Problem: for ZrHfN2 (P4/mmm), which biaxial strain in the (001) plane brings the density to 10.28 g/cm³ within 0.03 g/cm³? Each trial is a PBEsol calculation in VASP 6.6.1. The available settings are limited to 0, +1, +2 and +3 %.

A first run at +2 % yields 10.34 g/cm³. Because stretching a crystal usually lowers its density, a result that is too high calls for +3 % next. It gives 10.18 g/cm³. The search ends without a match: +2 % and +3 % are neighbouring settings whose results bracket 10.28 g/cm³, yet both miss the tolerance. Closest is +2 % (10.34 g/cm³). Linear interpolation places 10.28 g/cm³ at about +2.4 %.